### Searching among crystals that contain zirconium for a chosen density

Among 10 crystals that contain zirconium, the aim is to find one with a density of 3.72 g/cm³, within 0.09 g/cm³. The density is calculated with PBE in CP2K, one candidate at a time. The candidates and their known mean atomic masses are listed below.

```
candidate   structure  mean atomic mass (u)
ZrHf3CN3         Pmm2                    85
ZrTi3Se8         C222                    72
SrZrHfSnO6        R3m                    57
CaZrMoO6         P312                    36
SrZrTiPbO6        I-4                    53
MgZrB2O6          R-3                    23
ZrSi2GeO8        Imm2                    29
BaSrZrTiO6       Pmm2                    46
LiZr2SbO6      P4/mmm                    41
ZrSiGe2          P3m1                    66
```

The choice among candidates rests on a trend seen earlier for crystals that contain zirconium. There, a higher density mostly accompanies a higher mean atomic mass. ZrSiGe2 is calculated first. The result is 4.30 g/cm³. The target lies below this value. The next crystal should have a lower mean atomic mass, and SrZrHfSnO6, at 57 u, is chosen. Its result is 6.49 g/cm³. The rule of thumb fails for SrZrHfSnO6, whose result lies further from the target. Other factors besides the mean atomic mass must play a role. The search proceeds. Since the result is too high, a candidate with a lower mean atomic mass is chosen. ZrSi2GeO8 has a mean atomic mass of 29 u and gives 4.88 g/cm³. The value exceeds the target, so the search moves to a lower mean atomic mass. The next candidate, MgZrB2O6, has 23 u. It yields 3.76 g/cm³. MgZrB2O6 meets the target with 3.76 g/cm³. The search needed four runs.